Given 10 crystals of space group Fmm2, we look for one whose Debye temperature equals 771 K within 10 K, calculating candidates one by one with PBEsol in the unnamed code. Earlier calculations give the following values of volume per atom for the candidates.

| candidate | volume per atom (Å³) |
|---|---|
| TiTa3Si2 | 15.62 |
| Si3Ge4SnC8 | 11.71 |
| HfTa3Si2 | 16.30 |
| CdAg2GeSe2S2 | 23.92 |
| Cs2PtH3F3 | 18.84 |
| BaCuGe3 | 20.48 |
| Zr3WSi2 | 17.37 |
| ZrTa3Si2 | 16.45 |
| Zr3MoSi2 | 17.41 |
| In2Ag2Te3Se | 31.48 |

Among crystals of space group Fmm2, a larger volume per atom mostly goes with a lower Debye temperature, according to earlier results. The search uses this rule.

Start with CdAg2GeSe2S2. The result is 201 K. This is too low, so a crystal with a smaller volume per atom is tried next: Si3Ge4SnC8, whose volume per atom is 11.71 Å³. It gives 777 K. The condition is satisfied, and the search is complete after two runs.